At which biaxial strain in the (0001) plane does the density of CuAuSn2 (P-6m2) come to 9.701 g/cm³, to within 0.020 g/cm³? Calculations with PBE in VASP are used to find out. Runs are limited to -1.6, -0.8, 0, +0.8 and +1.6 %.

The first run, at 0 %, gives 9.596 g/cm³. Stretching a crystal usually lowers its density, and the value so far is too low. The next run accordingly uses −0.8 % and yields 9.692 g/cm³. The result is within the tolerance, so no further runs are needed. Total: two runs.